## Selecting among crystals that contain phosphorus by minimum direct gap

Among 12 crystals that contain phosphorus, one is sought whose minimum direct gap is 1.730 eV, within 0.100 eV. Each candidate is calculated in turn, using HSE03 in VASP 6.6.1. The structures used here come from an earlier relaxation with PBEsol.

The following table gives the mean atomic mass of every candidate. This property is known in advance.

```
candidate          mean atomic mass (u)
B2PN (Pmc2_1)                      16.7
GaIn2AsP2 (P3m1)                   72.7
In4Sb3P (P-4m2)                   106.9
GaAlP2 (P3m1)                      39.7
VPO5 (P4/nmm)                      23.1
In3SbAsP (Imm2)                    95.4
Al6SbAs2P3 (C2)                    43.9
Cs4GaPCl12 (R-3m)                  58.8
AlIn2P3 (Cc)                       58.3
In2AsP (R3m)                       83.9
VPO5 (P4/n)                        23.1
AlInP2 (R3m)                       50.9
```

For crystals that contain phosphorus, a higher mean atomic mass mostly goes with a smaller minimum direct gap. The search uses this as a guide. First, AlIn2P3 is calculated. The result is 2.090 eV. The value is too high. So the search moves to a higher mean atomic mass. The next candidate is GaIn2AsP2 (72.7 u), which gives 0.630 eV. A straight line through the last two results puts the target at a mean atomic mass of about 61.9 u. Of the candidates left, Cs4GaPCl12 comes nearest, at 58.8 u. It gives 1.736 eV. This crystal fits. Three runs were made in all.